The task is to find, among 12 crystals of space group R3m, one with a volume per atom of 15.477 Å³ (within 0.900 Å³). Candidates are calculated one by one using PET-OMat-S in UPET.

The candidates and their known mean atomic mass are as follows.

```
candidate     mean atomic mass (u)
TiTaVC2                       60.8
Si2Ge3Sn5                     86.8
GaIn4N5                       59.9
Y3Sc3GaN7                     40.7
Si6SnC7                       26.5
FeCo2Ni                       58.1
Al4Ga3Sb5As2                  76.8
ScB4As5                       46.3
Hf2Nb2N3                      83.5
K4HgAsP                       66.1
Al7As6P                       47.8
AlGaIn2Sb4                   101.7
```

We can use a trend seen before in crystals of space group R3m: a higher mean atomic mass mostly comes with a larger volume per atom. It points to the next candidate.

Candidate one is AlGaIn2Sb4, which gives 33.279 Å³. The result is too high. We move to GaIn4N5, whose mean atomic mass is lower at 59.9 u, and get 15.237 Å³. This is the crystal we were looking for, so the search stops here.